## Identifying a crystal with the required formation energy among crystals that contain strontium

Among 12 crystals that contain strontium, which one has a formation energy of -0.775 eV/atom, to within 0.100 eV/atom? Candidates are calculated one after the other with r2SCAN in GPAW 26.7.0.

For all candidates, the volume per atom has already been calculated. The values are collected below.

| candidate | volume per atom (Å³) |
|---|---|
| SrHfAl2O6 (I-42m) | 10.17 |
| SrMg2Pb (P4/mmm) | 30.42 |
| SrZrO3 (cubic perovskite) | 14.20 |
| Ba7Sr (Fm-3m) | 65.78 |
| SrLi4CS (P-6m2) | 17.82 |
| Sr3Zr2SnO9 (P4/mmm) | 13.92 |
| Cs3Sr (Cu3Au type) | 97.80 |
| SrCaSn2O6 (Fm-3m) | 13.11 |
| SrTiAl2O6 (R32) | 10.15 |
| NaSr2SiI (P4mm) | 43.47 |
| BaSrPb2O6 (P4/mmm) | 15.42 |
| SrPdPt (Imma) | 20.18 |

For crystals that contain strontium, previous results indicate that the formation energy is mostly higher where the volume per atom is larger. The next candidate is chosen on this basis.

Cs3Sr is taken as the first candidate. The calculated formation energy is 0.136 eV/atom. The target has been exceeded, which calls for a smaller volume per atom. The next candidate is Ba7Sr, with 65.78 Å³, and the result is 0.030 eV/atom. Since the result exceeds the target, the next candidate should have a smaller volume per atom. NaSr2SiI, at 43.47 Å³, is selected and yields -0.705 eV/atom. This crystal is therefore the one sought, and the search ends after three runs.